## The density of crystals of space group C2/m: a search for a given value

Calculations with PBEsol in VASP were made, one candidate at a time, to find which of 10 crystals of space group C2/m reached a density of 10.109 g/cm³, within 0.200 g/cm³. The mean atomic mass of each candidate was already known and is listed in the following table.

```
candidate	mean atomic mass (u)
BaMoP2O8	35
MnFeO2	36
YAg2PS4	58
CoRh	81
Pt2Te3Se	142
Sc5Al2P7	35
GaCuSiO4	32
Zn4SnSe4S	73
Cd2As2O7	44
In4Au	131
```

Among crystals of space group C2/m, earlier results had shown that a higher mean atomic mass was mostly accompanied by a higher density. I used this to choose the next candidate.

Starting with GaCuSiO4, the density was found to be 5.249 g/cm³. Since the result was too low, the next candidate was chosen with a higher mean atomic mass. This was In4Au (131 u), which gave 9.049 g/cm³. To bring the value up, the search moved to a higher mean atomic mass: Pt2Te3Se, with 142 u, gave 10.180 g/cm³. The search therefore ended with this crystal, which came within the tolerance of the target.